For AlInAs2 (R3m), the biaxial strain in the (0001) plane is sought at which the in-plane stress equals 0.839 GPa to within 0.200 GPa. The calculations use SevenNet-0 in SevenNet. The available settings are limited to -1.6, -0.8, +0.8 and +1.6 %, and no runs can be made at other values.

Starting at -0.8 %, the result is -0.820 GPa. As more stretching needs more tensile stress, and the present result is too low, the setting +1.6 % lies on the appropriate side. Its run gives 1.545 GPa. Drawing a straight line through the last two results places the target at about +0.88 %. The run is made at +0.8 %, the nearest setting, and gives 0.794 GPa. This value meets the tolerance, and no further runs are needed.